CsPbCl3 (cubic perovskite): finding the isotropic strain that gives a chosen volume per atom

Goal: find the isotropic strain at which CsPbCl3 (cubic perovskite) has a volume per atom of 33.59 Å³ (±0.20 Å³). All runs used PBEsol in the unnamed plane-wave code. Runs are only available at -3, -2.4, -1.8, -1.2, -0.6 and 0 %.

First run at 0 %, result 35.48 Å³.

The value is too high, and since a stretched lattice has more volume per atom, the next run uses −1.8 %. It gives 33.60 Å³. That meets the target of 33.59 Å³ within the tolerance, so no further runs are needed.